# Finding the pressure at which Ba2HfTiO6 (P4mm) reaches a target effective electron mass

At which pressure does the effective electron mass of Ba2HfTiO6 (P4mm) reach 0.58 mₑ, within 0.01 mₑ? Calculations with rSCAN in Quantum ESPRESSO are used to find it. All calculations start from structures previously relaxed with r2SCAN. The choice of setting is restricted to 0, 5, 10 and 20 GPa.

A first calculation at 0 GPa yields 0.67 mₑ.

Too high at the extreme setting, so the next run moves inward. At 5 GPa the result is 0.64 mₑ.

The change was in the right direction but too small. A run further on, at 10 GPa, yields 0.61 mₑ.

The direction was right, but the step was too short. Continuing to 20 GPa gives 0.58 mₑ.

This is within the tolerance, and the search ends after four runs.